Finding the share of Hf replaced by Zr that gives Hf3N4 (Fd-3m) the desired volume per atom

This section follows a search for the share of Hf replaced by Zr that brings the volume per atom of Hf3N4 (Fd-3m) to 13.23 Å³, with a tolerance of 0.02 Å³, based on PBEsol runs in VASP. Runs are available at 0, 33.3, 66.7, 83.3 and 100 % and at no other settings, which means the setting in question can only be one of these.

At 0 %, the first value obtained is 12.95 Å³. The first run sat at one end of the available settings, and its value came out too low. That left settings on one side only, so the search moved to 66.7 %, which gave 13.24 Å³. This satisfies the tolerance, and the search is complete.